I sought the share of N replaced by P at which the distance to the site's neighbours of Zr3HfN4 (Cmmm) comes to 2.5033 Å with a tolerance of 0.0100 Å, running PBEsol calculations in VASP 6.6.1 at several settings. Calculations are available only at the following settings: 0, 6.25, 12.5 and 25 %.

A first calculation at 0 % yields 2.2699 Å. I began at one end of the range of settings, and the result there was too low. All remaining candidates lie on the opposite side, so the second run uses 6.25 %. It gives 2.4334 Å. The direction was right, the distance too small. Going on to 12.5 %, I find 2.4530 Å. A linear estimate from the last two results places the target near 28.5 %. I therefore ran at 25 %, the closest setting available, which gives 2.5044 Å. This lies within the tolerance of the target, so I end the search here, after four runs.